The aim of this search is to find the share of Sc replaced by Al at which the longitudinal speed of sound of Sc5GaN6 (C2/m) reaches 10.542 km/s, within 0.070 km/s. Each run is a PET-OMAD-S calculation in UPET. Calculations are possible at 20, 60, 80 and 100 %. Settings in between these values are not covered.

A first run is made at 60 %. It gives 9.442 km/s. The value so far is too low, but one run gives no direction. A second run at 100 % gives 10.504 km/s. With this result inside the tolerance, the workflow stops, having used two runs in total.